### Screening crystals of three elements by degree of spin polarisation near the Fermi level

We look for the crystal among 13 crystals of three elements whose degree of spin polarisation near the Fermi level is 74.91 %, within 3.00 %, and calculate the degree of spin polarisation near the Fermi level of one candidate at a time with r2SCAN in GPAW.

Earlier calculations give the mean nearest-neighbour distance of each candidate, as the table below lists.

```
candidate         structure  mean nearest-neighbour distance (Å)
Li2CrSe2              P-4m2                               2.5573
LaMnO3     cubic perovskite                               2.1181
Mg2MnIn             Heusler                               2.9740
NiMoSi         half-Heusler                               2.4171
BaRuO3     cubic perovskite                               2.1793
NbCo2Pt             Heusler                               2.6269
CoPtMo2                P3m1                               2.6587
LaVO3                  R-3c                               2.0808
FeCo2Pd              I4/mmm                               2.5938
HfVO4                P4/mmm                               2.1059
Y3TiO6                P-62m                               2.0614
PdMoSi         half-Heusler                               2.5589
MnCo2Pb             Heusler                               2.6324
```

Earlier results indicate that, within crystals of three elements, the degree of spin polarisation near the Fermi level is mostly lower where the mean nearest-neighbour distance is larger. This trend guides the selection. The first candidate is PdMoSi, and its degree of spin polarisation near the Fermi level is 93.52 %. Too high, so we pick a crystal with a larger mean nearest-neighbour distance. The choice is CoPtMo2, at 2.6587 Å, which gives 1.91 %. The linear estimate from the two latest results points to a mean nearest-neighbour distance near 2.5792 Å. The closest remaining candidate is FeCo2Pd, at 2.5938 Å, which yields 64.19 %. The search finds no crystal that meets the target. Its rule and the data collected so far limit the mean nearest-neighbour distance of the wanted crystal to the range from 2.5589 Å to 2.5938 Å, but the list of untried candidates contains none in that range. FeCo2Pd gives the nearest value, 64.19 %.